**Candidates from crystals that contain tellurium with a required formation energy**

The question here is which of 13 crystals that contain tellurium has a formation energy of −0.5859 eV/atom, within 0.0200 eV/atom. The formation energy is calculated one candidate at a time with PBE+D3(BJ) in CP2K.

The following table lists the candidates together with their known mean atomic mass.

```
candidate    structure  mean atomic mass (u)
PbBi4Te7         P-3m1                   161
KAlTe2          I4/mcm                    80
Cd4TeSeS2           Pm                    90
InTlTe5            I-4                   137
SbAsTe2Se          R3m                   106
LiAlTe2            R3m                    72
Sb2As2Te3S3       C2/m                    87
Sb4TeSeS2I4         Pm                   105
SrSnTe3       P6_3/mmc                   118
Ag4TeSO8          F222                    51
Hg2TeSe           P3m1                   152
Bi4Te3O3            C2                   127
In4PbTe7         P-3m1                   130
```

Since earlier results for crystals that contain tellurium show that a higher mean atomic mass mostly goes with a higher formation energy, the mean atomic mass serves as a guide in this search.

We start with Bi4Te3O3, which gives −0.5012 eV/atom. The result lies above the target. We therefore move to a lower mean atomic mass and calculate SrSnTe3 (118 u), which yields −0.5038 eV/atom. This is too high, so a crystal with a lower mean atomic mass is next: SbAsTe2Se, whose mean atomic mass is 106 u. It gives −0.1228 eV/atom. For SbAsTe2Se the value moved the wrong way, which shows that the mean atomic mass is not the only factor. The search continues from here. To bring the value down, we go to a lower mean atomic mass. The candidate Ag4TeSO8, at 51 u, gives −0.5994 eV/atom. It matches the target of −0.5859 eV/atom within the tolerance, and the search stops after four runs.